For TiSi (Cmmm), the pressure is varied until the lattice parameter a reaches 3.5625 Å within 0.0020 Å. Each run is an LDA calculation in CP2K 2026.2. No values are stored for settings other than 0, 2.5, 5 and 7.5 GPa.

Starting at 0 GPa gives a value of 3.5775 Å.

It is known that pressure usually shortens the lattice parameters. With the current value too high, the next setting is 5 GPa, and it gives 3.5492 Å.

The last two runs, joined by a straight line, point to about 2.7 GPa. The nearest setting available is 2.5 GPa, and it gives 3.5636 Å.

This is within the tolerance, so the search ends here.